At which pressure does the density of InCuCl4 (P2/m) reach 4.42 g/cm³, to within 0.04 g/cm³? Calculations with PBE+D3(BJ) in Quantum ESPRESSO 7.5 answer the question. The available runs cover 0, 2, 4 and 8 GPa and nothing in between.

We start at 2 GPa and obtain 4.19 g/cm³. So far the result is too low, and pressure raises the density. That points the search toward 8 GPa, where the value becomes 4.71 g/cm³. Drawing a straight line through the last two points puts the target near 4.7 GPa. The closest setting we can use is 4 GPa, and it yields 4.40 g/cm³. With the target reached within the tolerance, no further runs are needed. In total the search took three runs.